This report covers a search for the biaxial strain in the (0001) plane that gives Si2Ge5C (P3m1) a density of 4.923 g/cm³ within 0.008 g/cm³, based on LDA calculations in CP2K. The available settings are limited to -1, -0.5, 0, +0.5 and +1 %, and no runs are possible in between.

Run 1 at −0.5 %: 4.877 g/cm³. The result so far is too low, and stretching a crystal usually lowers its density. On that basis the search continues with −1 %, which returns 4.918 g/cm³. That meets the target of 4.923 g/cm³ within the set tolerance, so no further runs are needed.